To find a crystal among 9 crystals of two elements whose mean nearest-neighbour distance is 2.794 Å, within 0.050 Å, we run PET-MAD-S 1.6 calculations in UPET for one candidate at a time.

The candidates and their known mean atomic mass are these:

| candidate | mean atomic mass (u) |
|---|---|
| GeF2 (P4_12_12) | 36.88 |
| MgSn3 (P6_3/mmc) | 95.11 |
| NaSn (P4/mmm) | 70.85 |
| YGe3 (Cmcm) | 76.70 |
| GeO2 (I4_1/amd) | 34.88 |
| Al6Ag (R-3) | 38.54 |
| Pd3B (Pnma) | 82.52 |
| InAs (Immm) | 94.87 |
| AlN (WC type) | 20.49 |

In earlier results for crystals of two elements, the mean atomic mass and the mean nearest-neighbour distance mostly rise together, those with a higher mean atomic mass having a larger mean nearest-neighbour distance. We follow this trend in choosing.

Starting with Pd3B, we obtain 2.149 Å. The value lies below the target, so the next candidate should have a higher mean atomic mass. We choose MgSn3 (95.11 u) and obtain 3.236 Å. The last two results, taken along a straight line, point to a mean atomic mass of about 89.99 u. Among those left, InAs with 94.87 u is nearest, and it gives 2.843 Å. It matches the target of 2.794 Å, and the search stops with this crystal.